The search described below seeks the strain along [0001] under uniaxial stress at which Al3GaO6 (R-3) has a volume per atom of 9.887 Å³, within 0.020 Å³, with every run done with CHGNet 0.3.0 in the chgnet package. Runs are available at -3, -1.5, 0, +1.5 and +3 % and at no other settings, which means the setting in question can only be one of these.

At 0 %, the first value obtained is 9.665 Å³. It is known that stretching a crystal usually gives it more volume. With the current value too low, this pointed the search toward +1.5 %, and the run there gave 9.766 Å³. From a straight line through the last two runs, the target should be reached at about +3.3 %. The next run is therefore made at +3 %, the nearest setting available, and gives 9.875 Å³. That is close enough to 9.887 Å³ to fall within the tolerance, and no further runs were needed.

The table below lists every run described above, in the order in which it was carried out.

```
strain (%),volume per atom (Å³)
0,9.665
1.5,9.766
3,9.875
```